Pressure as a means of setting the mean nearest-neighbour distance of Ca2TaSbO6 (I4/m)

At which pressure does the mean nearest-neighbour distance of Ca2TaSbO6 (I4/m) reach 2.098 Å, within 0.001 Å? This was determined by r2SCAN+D3(BJ) calculations in the unnamed code. Results can be obtained at 0, 2, 4 and 6 GPa, but not at intermediate or further settings.

A first calculation at 6 GPa gives a value of 2.079 Å. The result up to this point is too low. Given that pressure usually brings the atoms closer together, the setting 2 GPa is taken next, and it gives 2.091 Å. From a linear estimate based on the last two runs, about −0.3 GPa is expected to give the target. The calculation is therefore run at 0 GPa and returns 2.097 Å. This meets the target: at 0 GPa the value is 2.097 Å.

The runs described above are listed below in the order in which they were carried out.

```
pressure (GPa),mean nearest-neighbour distance (Å)
6,2.079
2,2.091
0,2.097
```